At which share of Al replaced by Zn does Al4AsP3 (Pm) reach a lattice parameter b of 3.8141 Å, within 0.0030 Å? We answer that by running LDA calculations in VASP 6.6.1. The runs are limited to 0, 6.25, 12.5 and 25 %, with nothing in between.

Our first run is at 6.25 %, and it comes out at 3.8439 Å. That's too high, and from one run we can't tell which way to go, so we try 12.5 %. It gives 3.8382 Å. Good direction, so we keep going to 25 %, which gives 3.8152 Å. So we're within the tolerance, and that ends the search.